Search over pressure for NbAu2 (P6/mmm). Goal: lattice parameter c = 2.689 Å within 0.003 Å. Runs: PET-OMAD-S, UPET. Runs are available only at 0, 4, 8 and 12 GPa.

At 0 GPa: 2.727 Å.

8 GPa was chosen next because pressure usually shortens the lattice parameters and the value so far is too high. It gives 2.691 Å.

The result is close enough to 2.689 Å. Search ends.